For ZnO (wurtzite), we look for the pressure that gives a volume per atom of 12.0 Å³ within 0.1 Å³. Each run is a calculation with PBE+D3 in CP2K. The setup permits calculations at 0, 4, 8 and 12 GPa, and no other values can be chosen.

The run at 0 GPa serves as a starting point and gives 12.3 Å³. Because the current value is too high and pressure lowers the volume per atom, the setting is moved accordingly. The run at 8 GPa gives 11.7 Å³. A straight line through the last two runs reaches the target at about 4.0 GPa. The nearest available setting is 4 GPa, which gives 12.0 Å³. This agrees with the target of 12.0 Å³ within the tolerance, which concludes the search after three runs.